Matching a desired volume per atom among crystals that contain bismuth

This search aims to find which of 11 crystals that contain bismuth reaches a volume per atom of 15.39 Å³, to within 0.60 Å³. The calculations use PBEsol in VASP 6.6.1, one crystal after another.

For every candidate, the mean atomic mass is known in advance and given in the following table.

```
candidate    structure  mean atomic mass (u)
Lu2BiAs         P4/nmm                   158
FeOsBi2I2         P2/m                   153
MgGeBiN           P3m1                    80
Ga2In2Bi3Sb         Pm                   140
AlInBiAs          Pmm2                   106
KMnBi           P4/nmm                   101
CuBiTe2            R3m                   132
LiPb2BiO6           R3                    73
AlCuBi2P2           C2                    95
AuBi            P4/mmm                   203
AuBi3           P4/mmm                   206
```

For crystals that contain bismuth, previous calculations show that those with a higher mean atomic mass usually also have a larger volume per atom, and the search makes use of this trend.

To start with, Lu2BiAs is calculated and gives 28.67 Å³. That is too high, so the next candidate should have a lower mean atomic mass: MgGeBiN, with 80 u. It gives 21.42 Å³. Being too high, the result points towards a lower mean atomic mass, so LiPb2BiO6 is tried next. Its mean atomic mass is 73 u, and it yields 13.97 Å³. After three runs, the search ends without a match. Judging by the results gathered so far and the rule that steered the search, the crystal we are looking for should have its mean atomic mass somewhere between 73 u and 80 u, yet none of the candidates still untried falls in that window. The nearest result came from LiPb2BiO6, at 13.97 Å³.